Which of 14 crystals of space group Cm has a volume per atom of 12.072 Å³, within 0.600 Å³? We calculate the volume per atom for one candidate at a time. Each run uses PBEsol in GPAW 26.7.0.

Each candidate comes with a known mean atomic mass. Here are the values.

```
candidate     mean atomic mass (u)
Cs2Cu2Br3Cl3                  73.9
Mg5HgTe2Se3S                  70.5
Al4Ru3                        58.7
K3Na3Cu6As4                   54.2
Si3Ge3C                       44.9
BaSr2CdSiGe4                  82.6
Zn2BeHg3S6                    77.8
Si4GeSn2C                     54.3
HfSiC2                        57.6
GeSnC3                        45.5
Cd3HgTeS3                     95.2
Ti3Si3C5                      26.2
Pd6Pt2SiGe7                   97.8
Al5CoCu                       36.8
```

Earlier results for crystals of space group Cm show a trend. Those with a higher mean atomic mass mostly have a larger volume per atom. We use this to choose the next candidate.

First comes Zn2BeHg3S6. The calculated volume per atom is 21.314 Å³. The result is above the target. The next candidate should have a lower mean atomic mass. We take GeSnC3, whose mean atomic mass is 45.5 u. It gives 12.056 Å³. This crystal meets the tolerance. The search ends after two runs.